# Finding the pressure that gives RbPbI2Br (Pmmm) a set effective hole mass

The task is to set the pressure so that the effective hole mass of RbPbI2Br (Pmmm) is 0.267 mₑ, give or take 0.006 mₑ. We use SCAN calculations in VASP. The relaxation of the structures was done beforehand, with LDA. The runs are limited to 0, 2, 4 and 8 GPa.

We start at 8 GPa. The result is 0.179 mₑ. The search started at one end of the range, and the result was too low. That leaves only the settings on one side. I chose 2 GPa for the next run. The result was 0.279 mₑ.

The target falls between the runs at 2 GPa and 8 GPa. The next run is at 4 GPa, in between. It gives 0.249 mₑ. The settings 2 GPa and 4 GPa are neighbours. The target of 0.267 mₑ lies between their results. Neither result is within the tolerance. The closest one is 2 GPa, with 0.279 mₑ. A straight line between the two results reaches the target at about 2.8 GPa.